I wanted to know at which biaxial strain in the (11-20) plane the strain normal to the plane of BaCd2P2 (P-3m1) reaches 0.87 %, within 0.20 %. I answered this with calculations using PET-OMAD-S in UPET 0.3.1. The answer has to come from runs at -3, -1.5, +1.5 and +3 %, as I cannot run at any other setting.

I started at +3 %, which gives −1.68 %.

So far the value is too low. Since a crystal that is stretched in a plane usually gets thinner across it, I moved to +1.5 %, which gives −0.88 %.

A straight line through the last two runs reaches the target at about −1.8 %. The nearest setting available is −1.5 %, which gives 0.98 %.

The result meets the target of 0.87 % within the tolerance, so the search ends after three runs.